The aim was a lattice parameter a of 4.148 Å for Sr2ZrHfO6 (P4/mmm), to within 0.004 Å, by adjusting the pressure. The calculations used SevenNet-l3i5 in SevenNet 0.13.0. Please keep in mind that only 0, 2.5, 5 and 10 GPa can be computed. Intermediate settings are not accessible.

At 10 GPa, the calculation gives 4.091 Å.

At this point the result is too low. It is known that pressure usually shortens the lattice parameters, so the search moves to 5 GPa. This gives 4.128 Å.

A straight line through the last two runs reaches the target at about 2.3 GPa. The nearest available setting is 2.5 GPa, which gave 4.148 Å.

This meets the target within the tolerance. The search is complete after three runs.